From 11 crystals of three elements, find one with a band gap of 6.57 eV, to within 0.10 eV. Candidates are calculated singly with HSE06 in the unnamed plane-wave code. The crystal structures were relaxed beforehand with another method, PBEsol.

For all candidates, the mean atomic mass is given below:

| candidate | structure | mean atomic mass (u) |
|---|---|---|
| NaTaO3 | R3c | 50 |
| MgCr2O4 | spinel | 27 |
| La5As4P | Immm | 103 |
| In2AsP | P3m1 | 84 |
| CsNa3S2 | C2/m | 44 |
| Si2GeO6 | C222 | 25 |
| Sr2MnO4 | I4/mmm | 42 |
| TaHO3 | R-3c | 46 |
| MgCdTe2 | I-42d | 98 |
| Sn2PbO4 | P4_2/mbc | 73 |
| Ba3Sc2O6 | I4/mmm | 54 |

Guide for the choice: in earlier results for crystals of three elements, the band gap is mostly smaller where the mean atomic mass is higher.

The search begins with CsNa3S2, which gives 2.93 eV.

To bring the value up, MgCr2O4 is taken next, since its mean atomic mass is lower (27 u). The result is 4.16 eV.

Since the value is too low, the search moves to a lower mean atomic mass. The choice is Si2GeO6 (25 u), which gives 6.53 eV.

Match found. The search is complete after three runs.